The question taken up next concerns Al2In5As5P2 (R3m): which strain along [0001] under uniaxial stress gives it a band gap of 0.653 eV, to within 0.010 eV? It is settled by calculations with r2SCAN in VASP. For the structures themselves, a prior relaxation with PBEsol was used. Calculations are available at -1, 0, +1 and +2 % and at no other settings.

A first calculation is made at 0 % and returns 0.732 eV. Too high as it stands, the result leaves open which direction to take, so a second calculation follows at -1 %. It yields 0.802 eV. Drawing a straight line through the two latest points, one expects the target at roughly +1.1 %. At +1 %, the nearest setting available, the calculation gives 0.653 eV. This lies within the tolerance of the target, and the search ends after three runs.

In the table below, the runs are listed once more, in the order in which they were performed.

```
strain (%)  band gap (eV)
0                   0.732
-1                  0.802
1                   0.653
```